### Setting the surface energy of NbN (NiAs type) through the thickness of a film with (10-10) faces

Here is the question. At which thickness of a film with (10-10) faces does the surface energy of NbN (NiAs type) reach 2.153 J/m², within 0.006 J/m²? We answer it with PBE calculations in the unnamed plane-wave code. There are runs at 5.2, 7.8, 10.3 and 12.9 Å. Those are the only settings we can use.

At 12.9 Å, the first run gives 2.235 J/m².

With the extreme setting yielding an excessive value in the first run, the remaining candidates all lie on a single side. The subsequent calculation at 7.8 Å returns 2.150 J/m².

That result falls inside the tolerance. The search ends here, with two runs in total.